# A search over the volume per atom for a target pressure of MgSn (rock salt)

The aim is to find the volume per atom at which the pressure of MgSn (rock salt) equals -3.1 GPa to within 0.1 GPa. I use PBEsol calculations carried out with the unnamed plane-wave code. For this question I was limited to 24.538, 28.274, 28.506 and 29.584 Å³.

The initial run at 29.584 Å³ gives a value of -4.3 GPa.

At this point my result was too low. It is known that a smaller volume means a higher pressure, so the next setting I chose was 28.506 Å³, and it yielded -3.4 GPa.

From a linear estimate based on the last two runs, I expect the target near 28.15 Å³. I run the closest available setting, 28.274 Å³, and obtain -3.1 GPa.

The result agrees with -3.1 GPa within the tolerance, which concluded the search. In total I made three runs.